Among 9 zinc-doped crystals, the one with a maximum gap near the Fermi level of 1.680 eV, within 0.090 eV, is sought. Candidates are calculated one after another with r2SCAN, using VASP. Values of distance to the site's neighbours from earlier calculations are available for all candidates and are given below.

| candidate | crystal structure | defect | mean distance to neighbours (Å) |
|---|---|---|---|
| Cd2HgTe3 | Pm | Zn-doped, cell of 24 atoms | 2.688 |
| AlIn2P3 | P3m1 | Zn-doped, cell of 24 atoms | 2.369 |
| Ga2InAs2P | P3m1 | Zn-doped, cell of 24 atoms | 2.404 |
| Li3BN2 | P4_2/mnm | Zn-doped, cell of 24 atoms | 1.754 |
| Al3InSb3As | R3m | Zn-doped, cell of 32 atoms | 2.608 |
| AlGaInAs3 | Pm | Zn-doped, cell of 24 atoms | 2.466 |
| KGaF4 | I-4m2 | Zn-doped, cell of 30 atoms | 1.827 |
| Ga2InP3 | P3m1 | Zn-doped, cell of 24 atoms | 2.378 |
| Cd6SeS5 | Cm | Zn-doped, cell of 36 atoms | 2.408 |

For zinc-doped crystals, a larger distance to the site's neighbours has in earlier results usually been accompanied by a smaller maximum gap near the Fermi level. The next candidate was selected accordingly.

The first calculation, for Zn-doped Cd2HgTe3, yields a maximum gap near the Fermi level of 0.503 eV.

The value falls short of the target. The next candidate therefore has a smaller distance to the site's neighbours: Zn-doped AlGaInAs3, at 2.466 Å, which gives 0.861 eV.

Since the result is too low, Zn-doped AlIn2P3 is chosen next for its smaller distance to the site's neighbours of 2.369 Å. Its calculated value is 1.670 eV.

As the result lies within the tolerance, the search ended with this crystal.